We searched 15 crystals of two elements for one with a minimum direct gap of 7.1 eV, to within 0.3 eV. Candidates were calculated one after the other with G0W0@LDA in ABINIT 10.8.3. The geometries entering these calculations come from a prior relaxation with LDA.

We list below the mean atomic mass of all candidates, which is known beforehand.

| candidate | structure | mean atomic mass (u) |
|---|---|---|
| AlN | NiAs type | 20.49 |
| LiF | wurtzite | 12.97 |
| Ag2O | Pn-3m | 77.25 |
| MgO | wurtzite | 20.15 |
| TiO2 | Fd-3m | 26.62 |
| GaAs | zinc blende | 72.32 |
| TiO2 | P4_2/nmc | 26.62 |
| Cu2O | Pn-3m | 47.70 |
| GeO2 | Fd-3m | 34.88 |
| HfO2 | fluorite | 70.16 |
| GaN | zinc blende | 41.87 |
| AlSb | zinc blende | 74.37 |
| CsCl | CsCl type | 84.18 |
| ZrO2 | P4_2/nmc | 41.07 |
| K3Sb | Fm-3m | 59.76 |

The choice is guided by earlier results for crystals of two elements: those with a higher mean atomic mass mostly have a smaller minimum direct gap.

Starting with GeO2, we obtain a minimum direct gap of 6.3 eV.

The result falls short of the target, which points to a crystal with a lower mean atomic mass. For TiO2 (Fd-3m), with 26.62 u, the value is 5.6 eV.

The result for TiO2 (Fd-3m) moved away from the target, against the rule of thumb, so the mean atomic mass is not all that matters here. The search continues nonetheless. Since the result is too low, we moved to a lower mean atomic mass and calculated LiF (12.97 u), obtaining 12.9 eV.

The value lies above the target. A crystal with a higher mean atomic mass is therefore next: AlN, whose mean atomic mass is 20.49 u. It gives 7.0 eV.

This crystal is the one we were looking for, and the search ends here.